Calculations with PBEsol in VASP, made one candidate at a time, are used to find which of 12 crystals that contain tin reaches a density of 4.411 g/cm³, within 0.200 g/cm³. The table below gives the mean atomic mass, already known, for each of the candidates.

```json
[
  {"candidate": "KLaSn2Se6", "structure": "P4/mmm", "mean atomic mass (u)": 89},
  {"candidate": "CuAg2PtSn2", "structure": "Immm", "mean atomic mass (u)": 119},
  {"candidate": "Zr5AuSn3", "structure": "P6_3/mcm", "mean atomic mass (u)": 112},
  {"candidate": "Ti2Fe4SnC", "structure": "P4/mmm", "mean atomic mass (u)": 56},
  {"candidate": "HfSn3O8", "structure": "C222", "mean atomic mass (u)": 55},
  {"candidate": "Mg2TiSnO6", "structure": "P4/mmm", "mean atomic mass (u)": 31},
  {"candidate": "Zr2SnPb3O9", "structure": "P4mm", "mean atomic mass (u)": 71},
  {"candidate": "Sn6BiAs3", "structure": "R-3m", "mean atomic mass (u)": 115},
  {"candidate": "ZrSi3Sn2O12", "structure": "P1", "mean atomic mass (u)": 34},
  {"candidate": "CdSnPbTe3", "structure": "I4mm", "mean atomic mass (u)": 137},
  {"candidate": "SnPb3", "structure": "C2/m", "mean atomic mass (u)": 185},
  {"candidate": "MoSnO5", "structure": "Pm", "mean atomic mass (u)": 42}
]
```

Previous results for crystals that contain tin suggest a useful rule: where the mean atomic mass is higher, the density is mostly higher too. The search makes use of this.

The search opens with Zr5AuSn3, and the result is 8.782 g/cm³. Since the value is above the target, a crystal with a lower mean atomic mass comes next. Mg2TiSnO6, whose mean atomic mass is 31 u, yields 4.351 g/cm³. That settles it: this is the crystal that meets the target of 4.411 g/cm³.